## A target mean nearest-neighbour distance for Ti5Nb2N7 (C2/m) and the biaxial strain in the (010) plane that yields it

This search concerns Ti5Nb2N7 (C2/m). We want its mean nearest-neighbour distance to come to 2.126 Å, within 0.001 Å, by choosing the biaxial strain in the (010) plane. Each setting is calculated with PET-OMat-S in UPET 0.3.1. The calculations can be done only at 0, +0.75, +1.5 and +2.25 %.

The first run is at 0 %. It gives 2.119 Å. The result so far is too low. We know that stretching a crystal usually moves its atoms apart. So the next run uses +1.5 %. It gives 2.132 Å. The last two runs give a linear estimate of about +0.81 %. The nearest available setting is +0.75 %. There we get 2.126 Å. The result agrees with 2.126 Å within the tolerance. The search ends after three runs.